**Search over strain along [100] under uniaxial stress for a wanted band gap of AlInSbP (Pmm2)**

This search looked for the strain along [100] under uniaxial stress that brought the band gap of AlInSbP (Pmm2) to 0.46 eV, with a tolerance of 0.01 eV, using PBEsol in GPAW 26.7.0. The set of settings at which runs could be made was restricted to 0, +0.75, +1.5 and +2.25 %.

Starting at 0 %, the calculated value was 0.31 eV. The first run sat at one end of the range of settings and fell short of the target. With settings left on one side only, +0.75 % was chosen next. It gave 0.37 eV.

Continuing in the same direction, the next run was made at +1.5 %. The result was 0.41 eV. A straight line through the last two runs reached the target at about +2.44 %. The nearest setting available was +2.25 %, which gave 0.46 eV. This met the tolerance, and no further runs were needed. In total, four runs were made.